At which pressure does the lattice parameter a of La4NiPdO8 (C2/m) come to 13.3094 Å, within 0.0080 Å? I tried to answer this with PET-OMat-S calculations in UPET 0.3.1. I could only run the calculations at 0, 1.5, 3 and 4.5 GPa, so the answer has to come from those settings.

I started at 4.5 GPa and got 13.2696 Å.

So far the value was too low. It is well established that pressure usually shortens the lattice parameters, so the next setting to try was 3 GPa, and it gave 13.3046 Å.

That result lies within the tolerance, so two runs were all it took.